**Finding the strain along [010] under uniaxial stress that sets the uniaxial stress of ZnCdSeS (Pm)**

Which strain along [010] under uniaxial stress brings the uniaxial stress of ZnCdSeS (Pm) to -0.97 GPa within 0.20 GPa? Runs with Stillinger-Weber in LAMMPS 22 Jul 2025 answer this. Calculations exist for -2, -1, +1 and +2 % and for no other settings.

First run: -2 %, giving -1.82 GPa. The current value is too low, and more stretching needs more tensile stress. We therefore try +1 % and get 0.95 GPa. From the last two runs, a straight line hits the target at roughly -1.1 %. At -1 %, the closest setting, the result is -0.94 GPa. The value is close enough. The search ends after three runs.